The question here is which of 11 crystals of space group C2/m has a formation energy of -2.52 eV/atom, within 0.10 eV/atom. The formation energy is calculated for one candidate at a time with r2SCAN in the unnamed plane-wave code. For each candidate, the volume per atom is already known from earlier calculations and is given in the following table.

| candidate | volume per atom (Å³) |
|---|---|
| Cd4PbSe5 | 24.1 |
| NiCuAg2Sn4 | 20.3 |
| HgSn5Se6 | 26.6 |
| Sc2Al2InN5 | 10.5 |
| Sr2CaMgCu4As4 | 20.2 |
| Ta2Br | 19.4 |
| YIn2Cu3O6 | 14.2 |
| Ba2TaBiO6 | 15.8 |
| ZrHfTiN3 | 11.1 |
| Ta3WO8 | 11.5 |
| Na3ClF2 | 15.5 |

For crystals of space group C2/m, earlier results indicate that a larger volume per atom usually comes with a higher formation energy. The search uses this as a guide. The first candidate is Sr2CaMgCu4As4, with a formation energy of -0.80 eV/atom. Too high a result points to a smaller volume per atom, and Ta3WO8, at 11.5 Å³, is calculated next, yielding -2.59 eV/atom. Since the result is close enough to the target of -2.52 eV/atom, this is the crystal sought, found after two runs.